The aim is to find, among 14 crystals of four elements, one whose minimum direct gap equals 1.21 eV within 0.10 eV. Candidates are calculated one at a time with r2SCAN, using the unnamed plane-wave code.

The following table lists the mean nearest-neighbour distance of the candidates, taken from earlier calculations.

| candidate | structure | mean nearest-neighbour distance (Å) |
|---|---|---|
| Ga3CuP2Se2 | P-4m2 | 2.374 |
| Ti3SnPb2O9 | P-3m1 | 2.122 |
| YSc2InN4 | I-4m2 | 2.252 |
| ZnHgTeS | P-4m2 | 2.533 |
| CsLiTa2O6 | Fm-3m | 2.181 |
| KScSn2O6 | P4/mmm | 2.148 |
| GaCuHg2S4 | I-4 | 2.363 |
| GeSnSeS | R3m | 2.670 |
| AlGa2In3As6 | C222 | 2.515 |
| Ba2H3NO6 | P-62m | 1.365 |
| LaSc2BiO6 | R32 | 2.138 |
| Mg3ZnGe2O8 | R-3m | 1.864 |
| Be2SiSnP4 | I-4 | 2.230 |
| Li2NbVO6 | R3 | 1.839 |

Among crystals of four elements, a larger mean nearest-neighbour distance mostly goes with a smaller minimum direct gap, according to earlier results. The search uses this trend.

LaSc2BiO6 is calculated first and gives a minimum direct gap of 2.25 eV. Being above the target, the result calls for a larger mean nearest-neighbour distance. The next candidate, Ga3CuP2Se2 at 2.374 Å, gives 0.85 eV. Drawing a straight line through the last two points gives a mean nearest-neighbour distance of about 2.313 Å for the target. GaCuHg2S4, with 2.363 Å, is the nearest of those left and gives 0.18 eV. The result for GaCuHg2S4 does not follow the expected trend and moves away from the target. The mean nearest-neighbour distance is therefore not the sole influence, and further candidates are calculated. Being below the target, the result calls for a smaller mean nearest-neighbour distance. The next candidate, CsLiTa2O6 at 2.181 Å, gives 2.56 eV. A straight line through the two most recent results meets the target at a mean nearest-neighbour distance near 2.284 Å. The nearest remaining candidate, YSc2InN4 with 2.252 Å, gives 1.17 eV. This crystal meets the target, and no further candidates are examined.